Volume per atom of Sr3TiMoO7 (I4mm) as a function of strain along [100] under uniaxial stress

For Sr3TiMoO7 (I4mm), the volume per atom depends on the strain along [100] under uniaxial stress. Using PBEsol in VASP, we search for the strain along [100] under uniaxial stress that gives 13.04 Å³, within 0.01 Å³. Consider only -1.6, -0.8, 0, +0.8 and +1.6 %, since runs at any other setting are not possible here.

The first run, at 0 %, gives 12.99 Å³. The current result is too low. It is known that stretching a crystal usually gives it more volume. The search therefore moves to +0.8 %, which gives 13.04 Å³. The target is met at +0.8 %, where the calculation gives 13.04 Å³. This required two runs.